Screening cadmium-doped crystals for a set change in volume per atom

Which of 12 cadmium-doped crystals has a change in volume per atom of 1.36 %, within 0.20 %? We calculate the change in volume per atom of one candidate at a time with PBEsol in VASP 6.6.1. Earlier work has calculated the distance to the site's neighbours for all candidates. The table lists them.

```
candidate   crystal structure                                                                 defect  mean distance to neighbours (Å)
BaAlAgH6                F-43m                                             Cd-doped, cell of 36 atoms                             2.02
InPS4                     I-4                                             Cd-doped, cell of 30 atoms                             2.53
AlSb                   Cmc2_1  Cd-doped, +0.5% biaxial strain in the (11-20) plane, cell of 32 atoms                             2.76
LiMnF3                    R-3                                             Cd-doped, cell of 40 atoms                             2.42
Li2WSnO6                   R3                                             Cd-doped, cell of 40 atoms                             2.15
Sc2AlN3                 P-3m1                                             Cd-doped, cell of 24 atoms                             2.27
LiAlO2                 Pna2_1                                             Cd-doped, cell of 32 atoms                             2.29
Zn2SeS                  P-4m2                                             Cd-doped, cell of 32 atoms                             2.50
AlGa2In3P6               P3m1                                             Cd-doped, cell of 36 atoms                             2.54
Al7Cu                    C2/m                                             Cd-doped, cell of 24 atoms                             2.85
YCu                 CsCl type                                             Cd-doped, cell of 32 atoms                             3.07
NaBi                   P4/mmm                                             Cd-doped, cell of 32 atoms                             3.37
```

In earlier results for cadmium-doped crystals, candidates whose distance to the site's neighbours is larger mostly have a change in volume per atom that is smaller. This guides which one the search tries. The first candidate is Cd-doped LiMnF3, and its change in volume per atom comes out at 4.43 %. That is too high, so we pick a crystal with a larger distance to the site's neighbours: Cd-doped YCu, with 3.07 Å. It gives 1.50 %. The result meets the target of 1.36 %, so this crystal is the answer.